## Band gap as a selection criterion within crystals of space group Pc

Among 9 crystals of space group Pc, which has a band gap of 0.8 eV, within 0.1 eV? To find out, we calculated the band gap of one candidate at a time with WC in GPAW 26.7.0. The geometries entering these calculations come from a prior relaxation with PBEsol. The mean atomic mass of every candidate is known in advance and is listed below.

| candidate | mean atomic mass (u) |
|---|---|
| HfTiSe4 | 90.4 |
| Zn2SiGeN4 | 35.9 |
| HfWN2O2 | 70.4 |
| Li2Ga2S3O | 33.2 |
| Mg2SiGeN4 | 25.7 |
| Li2Ga2SO3 | 29.2 |
| Si6GeSn4C | 60.7 |
| Mg2SiSnN4 | 31.4 |
| ZnPdP4 | 49.3 |

Among crystals of space group Pc, a higher mean atomic mass mostly goes with a smaller band gap, according to earlier results. This guides which candidate to try next.

1. We started with Mg2SiGeN4, which gives 3.4 eV.
2. Too high a value calls for a higher mean atomic mass. The next candidate is HfWN2O2, at 70.4 u, and it gives 0.8 eV.

With this result, the crystal is identified after two runs.